Screening single layers for a target electron affinity

Goal: find which of 14 single layers has an electron affinity of 3.206 eV, within 0.070 eV. We calculate the electron affinity one candidate at a time with LDA in VASP. Before these calculations, another method, rVV10, relaxes the crystal structures. Below, the table gives each candidate with its band gap from earlier calculations.

\begin{tabular}{lr}
\hline
candidate & band gap (eV) \\
\hline
Sb2Se3 & 0.683 \\
Ge2BrN & 1.057 \\
Ge2SeS & 1.426 \\
Bi4Se3S3 & 0.968 \\
SnO & 2.461 \\
WSe2 & 1.504 \\
PbAs2Te2Se2 & 0.552 \\
HfIn2Se3 & 0.438 \\
GeSnSb4Se8 & 0.354 \\
SnSb2Te4 & 0.606 \\
SnS & 1.405 \\
MoSe2 & 1.393 \\
PbO & 2.489 \\
SiP & 1.750 \\
\hline
\end{tabular}

Earlier results for single layers show that those with a larger band gap mostly have a smaller electron affinity. This guides the choice of candidates. We begin the search at GeSnSb4Se8, which yields 5.228 eV. Too high. We pick PbO with a larger band gap of 2.489 eV and obtain 2.349 eV. We fit a straight line to the last two results and find a band gap of about 1.853 eV. Among the rest, SiP (1.750 eV) is nearest. It gives 4.213 eV. That is too high, so we move to a crystal with a larger band gap: SnO, at 2.461 eV. It gives 3.183 eV. This crystal is the one the search looks for, so it stops here.